**A screen of crystals that contain germanium by effective hole mass**

This page records a search among 12 crystals that contain germanium for an effective hole mass of 0.941 mₑ (tolerance 0.020 mₑ). Each candidate was calculated individually with LDA as implemented in GPAW with local orbitals. The crystal structures used here had previously been relaxed with rev-vdW-DF2. The table below gives, for each candidate, the minimum direct gap obtained in earlier calculations.

| candidate | structure | minimum direct gap (eV) |
|---|---|---|
| Ge2Sn2TeS3 | Pm | 0.504 |
| YGe2SbSe5 | P3m1 | 0.693 |
| GeSnS2 | P2_1/m | 1.001 |
| GeBi2Sb2S7 | P-3m1 | 0.371 |
| Ge8Te2Se5S | Pm | 0.639 |
| GeSnTeSe | P2_1/m | 0.424 |
| GePbPBr | Pmn2_1 | 0.974 |
| Ge4TeSe3 | Pm | 0.590 |
| Sc2Ge2S5 | P-3m1 | 0.896 |
| MgGeO2 | Pnma | 1.247 |
| Ge4TeSeS2 | Pm | 0.603 |
| Ge2BiSbTe5 | P3m1 | 0.428 |

Within crystals that contain germanium, the minimum direct gap and the effective hole mass have mostly risen together in earlier results, those with a larger minimum direct gap having a larger effective hole mass. The next candidate is chosen accordingly. The first candidate is GeSnTeSe, whose effective hole mass comes out as 0.360 mₑ. The next candidate is GeSnS2, selected for its larger minimum direct gap of 1.001 eV, since the previous value was too low. Its result is 0.467 mₑ. To raise the result, a candidate with a larger minimum direct gap is needed. MgGeO2, at 1.247 eV, gives 0.950 mₑ. This crystal meets the target within the tolerance and is the one sought.